The target was a minimum direct gap of 5.959 eV, within 0.200 eV, among 11 crystals that contain silicon. Each candidate was calculated separately with PBEsol in Quantum ESPRESSO. Structural relaxation had been carried out earlier with a different method, PBE. The mean atomic mass was already known for every candidate, as listed below.

```
candidate	mean atomic mass (u)
HfSiGe3SnN8 (Pm)	47
Si2CO6 (C2)	18
TiSiC2 (R3m)	25
SiGeSnS6 (Cc)	46
Si2GeSnO8 (Pmmm)	31
SiO2 (C2)	20
Zr2SiGeO8 (R3m)	34
SiO2 (P3_121)	20
SnSiO4 (Cmmm)	35
ZrSiGeO6 (P2)	32
HfSiO4 (Cmmm)	45
```

For crystals that contain silicon, earlier results showed that the minimum direct gap was mostly smaller where the mean atomic mass was higher. The search made use of this.

First, TiSiC2 was calculated, giving 1.346 eV. Since the value was below the target, the search moved to a lower mean atomic mass with Si2CO6, at 18 u, which gave 6.147 eV. This was the crystal that had been looked for, and the search ended.